At which biaxial strain in the (001) plane does the band gap of MgO (rock salt) reach 4.59 eV, within 0.03 eV? This is answered with PBEsol calculations in SIESTA. The accessible settings are limited to -2.4, -1.2, 0, +1.2 and +2.4 %, and no intermediate values can be run.

The first run, at +2.4 %, gives 4.06 eV. Because the opening run used the extreme setting and fell short of the target, the remaining options all lie on one side of it. Next in line is 0 %, with a result of 4.43 eV.

Drawing a straight line through the last two results points to about −1.0 %. At −1.2 %, the nearest setting available, the result is 4.57 eV. Here the result falls within the tolerance, which concludes the search.